Tuning the minimum direct gap of GaN (wurtzite) by pressure

The goal is a minimum direct gap of 3.88 eV for GaN (wurtzite), within 0.01 eV. We vary the pressure and calculate with PBE0@PBE in GPAW. Before these calculations, all structures had been relaxed with PBEsol. Calculations are available only at 0, 1.5, 3, 4.5 and 6 GPa.

The search begins at 3 GPa, with a result of 3.98 eV. This is too high. One run does not show which way to go. A second run at 6 GPa gives 4.10 eV. A linear estimate from the last two runs gives about 0.5 GPa. We run at 0 GPa, the closest setting, and obtain 3.85 eV. Runs at 0 GPa and 3 GPa bracket the target. We try 1.5 GPa, between them, and obtain 3.92 eV. Results for 0 GPa and 1.5 GPa enclose the target of 3.88 eV. These settings are neighbours, and both miss the tolerance. The best result is 3.85 eV, for 0 GPa. Interpolating linearly gives an estimate of about 0.6 GPa.